**Finding the pressure that gives HfW3Mo2N6 (C2/m) a chosen lattice parameter c**

The question is which pressure brings the lattice parameter c of HfW3Mo2N6 (C2/m) to 5.688 Å, within 0.001 Å. Calculations with LDA in SIESTA answer it. Runs are possible only at 0, 2, 4 and 6 GPa.

The first run, at 0 GPa, gives 5.705 Å. So far the result is too high. Since pressure usually shortens the lattice parameters, the next setting is 4 GPa. It gave 5.690 Å. The result moved toward the target but did not reach it. A further step, to 6 GPa, gives 5.684 Å. No available setting hits 5.688 Å within the tolerance. The target lies between the results for 4 GPa and 6 GPa. The closest is 4 GPa, with 5.690 Å. Interpolating linearly between 4 GPa and 6 GPa gives about 4.7 GPa.